Biaxial strain in the (100) plane and the in-plane stress of BaMn2As2 (I4/mmm)

Question: at which biaxial strain in the (100) plane does the in-plane stress of BaMn2As2 (I4/mmm) reach 1.22 GPa, within 0.30 GPa? Calculations with MACE-MPA-0 in MACE answer it. The set of possible settings is fixed. It consists of -2, -1, +1 and +2 %.

At +2 %, the first run gives 2.21 GPa. Because more stretching needs more tensile stress and the current value is too high, the next setting to try is -1 %. This yields -1.37 GPa. A straight line through the last two runs reaches the target at about +1.2 %. The nearest available setting is +1 %. It gives 1.21 GPa. The result is close enough to the target 1.22 GPa. No further run is needed.